The task is to find, among 14 crystals that contain oxygen, one whose density is 2.724 g/cm³ to within 0.200 g/cm³. Each candidate is calculated in turn with AM05 in VASP.

For each candidate, the mean atomic mass is known in advance. It is listed here.

| candidate | structure | mean atomic mass (u) |
|---|---|---|
| MgZn3Cd2O6 | P31m | 45.10 |
| NbInPb2O6 | Amm2 | 71.81 |
| ZnWPb2O6 | Fm-3m | 75.96 |
| NbAlCO | P3m1 | 36.97 |
| Sr2TaGaO6 | Fm-3m | 52.19 |
| ZrSnPb2O6 | P4/mmm | 72.03 |
| Zr3SnO8 | Pm-3m | 43.36 |
| TaVO5 | I4mm | 44.56 |
| TiIrW2O8 | Cmm2 | 61.31 |
| VCuO2 | P6_3/mmc | 36.62 |
| ScPb2BiO6 | Fm-3m | 76.43 |
| ScNbPb2O6 | Amm2 | 64.83 |
| GeO2 | P6_3/mmc | 34.88 |
| LuScAl2O6 | I-42m | 36.99 |

Earlier calculations on crystals that contain oxygen show that the density mostly increases with the mean atomic mass. This rule, which we apply only to crystals that contain oxygen, guides the choice.

1. A calculation for ScPb2BiO6 comes first and yields 8.987 g/cm³.
2. Too high. We therefore choose GeO2, whose mean atomic mass is lower (34.88 u), and find 2.784 g/cm³.

Since this crystal meets the target, the search is finished after two runs.